We search for the biaxial strain in its plane that brings the work function of Hf2VSe6 (single layer) to 5.538 eV, within 0.006 eV, using PBE calculations in GPAW 26.7.0. Runs can be made at -1, -0.5, 0, +0.5 and +1 % and at no other settings.

The first run, at 0 %, gives 5.508 eV.

This lies below the target. To find the direction, a second run is made at +0.5 %, which gives 5.536 eV.

With 5.536 eV at +0.5 %, the search ends after two runs.